For Mg5Zn2O7 (C2/m), the static permittivity depends on the strain along [010] under uniaxial stress. Using PBEsol in the unnamed plane-wave code, we search for the strain along [010] under uniaxial stress that gives 15.0, within 0.3. Consider only 0, +1.5, +3 and +4.5 %, since runs at any other setting are not possible here.

At 0 %, the calculation yields 13.7.
At the outermost setting the value is too low. The remaining candidates all lie on one side, and the next is +3 %. This run gives 15.8.
Drawing a straight line through the last two results puts the target near +1.9 %. The closest setting available is +1.5 %. It gives 14.3.
Result. Between +1.5 % and +3 % there is no further setting, and the target 15.0 lies between their results. Neither is within the tolerance. The best available choice is +1.5 %, which gives 14.3. Interpolating linearly, the target corresponds to about +2.2 %.